Among 8 crystals that contain titanium, one is sought whose formation energy is -1.7579 eV/atom, within 0.0700 eV/atom. Each candidate is calculated in turn, using PET-MAD-S 1.6 in UPET.

Below, the volume per atom of each candidate is given. All values stem from earlier calculations.

| candidate | structure | volume per atom (Å³) |
|---|---|---|
| TiV | CsCl type | 15.18 |
| ZrHf2TiN4 | Cm | 11.29 |
| TiTa3WC5 | Imm2 | 10.75 |
| TiCu4Ag | F-43m | 13.09 |
| ZrTiSi2 | Cmmm | 16.29 |
| Ti2NbN3 | C2/m | 9.95 |
| TiW2SnS8 | C2/m | 20.54 |
| Hf2TiC2N | I4mm | 11.52 |

Among crystals that contain titanium, the volume per atom and the formation energy mostly rise together. So a larger volume per atom points to a higher formation energy. This guides the next choice.

1. The search starts with TiW2SnS8. It gives -0.8167 eV/atom.
2. This is too high. So the next candidate should have a smaller volume per atom. It is TiV, with a volume per atom of 15.18 Å³. It gives 0.1391 eV/atom.
3. Against the rule of thumb, TiV moved the result away from the target. So the volume per atom is only a rough guide. The search goes on. We are too high. A crystal with a smaller volume per atom should help. Ti2NbN3 has 9.95 Å³ and gives -1.7097 eV/atom.

This crystal fits. Three runs were made in all.